The aim is to find, among 12 crystals of space group Cm, one with a band gap of 1.55 eV to within 0.10 eV. Each candidate is calculated in turn with PBE+D3(BJ) in ABINIT. Earlier calculations give the formation energy of each candidate:

```
candidate,formation energy (eV/atom)
AsP3,0.04
As3P,0.06
In3Se2S,-0.51
Al4Te2SeS,-0.51
Ga4Te2SeS,-0.45
Sn3Se4S2,-0.42
Mg4I5Br3,-1.51
MgCdBr2Cl2,-1.51
In4Te2SeS,-0.39
GaB3P2N2,-0.25
GaB3Sb2N2,0.03
Al2GaB3N6,-0.80
```

Candidates are chosen using a trend seen in earlier results for crystals of space group Cm. Those with a higher formation energy mostly show a smaller band gap. The first candidate is Mg4I5Br3, and its band gap comes out as 3.64 eV. Since the value is above the target, we turn to In3Se2S, with a higher formation energy of -0.51 eV/atom. It returns 0.44 eV. A linear estimate from the last two results gives a formation energy of about -0.86 eV/atom. The closest remaining candidate is Al2GaB3N6, at -0.80 eV/atom, which yields 1.55 eV. The result is close enough to 1.55 eV, and this crystal completes the search.